### The minimum direct gap of crystals of space group Pmm2 that contain oxygen and a search for a chosen value

Among 12 crystals of space group Pmm2 that contain oxygen, I searched for the one whose minimum direct gap is 3.02 eV, with a tolerance of 0.10 eV. I calculated the minimum direct gap for each candidate in turn using PBEsol in VASP.

For each candidate, the formation energy is known from earlier calculations, as shown in the following table.

| candidate | formation energy (eV/atom) |
|---|---|
| ScTi2AuO6 | −2.496 |
| AuSn2PO6 | −1.064 |
| MgZr2PbO6 | −2.696 |
| VGaPb2O6 | −1.828 |
| WMoO6 | −2.100 |
| W3MoO12 | −2.155 |
| ScZr2AuO6 | −2.681 |
| SrCaZr2O6 | −3.332 |
| ScHf2AuO6 | −2.755 |
| BaZr2SnO6 | −2.960 |
| Ba2SrZr3O9 | −3.404 |
| WGeO5 | −1.738 |

Earlier results for crystals of space group Pmm2 that contain oxygen show that those with a higher formation energy mostly have a smaller minimum direct gap. I used this to guide my choice. The first candidate I calculated was ScHf2AuO6, and its minimum direct gap came out as 1.81 eV. Since the result was below the target, I moved to a lower formation energy and tried Ba2SrZr3O9 (−3.404 eV/atom), which gave 3.43 eV. The straight line through the two most recent results meets the target at a formation energy of about −3.240 eV/atom. The nearest candidate still left was SrCaZr2O6 (−3.332 eV/atom), which gave 3.62 eV. The result for SrCaZr2O6 moved away from the target, against the rule of thumb, so the formation energy is clearly not all that matters. I continued the search anyway. To bring the result down, I went to BaZr2SnO6, which has a higher formation energy (−2.960 eV/atom). Its result was 2.96 eV. That meets the target of 3.02 eV within the tolerance, so this is the crystal I wanted, found after four runs.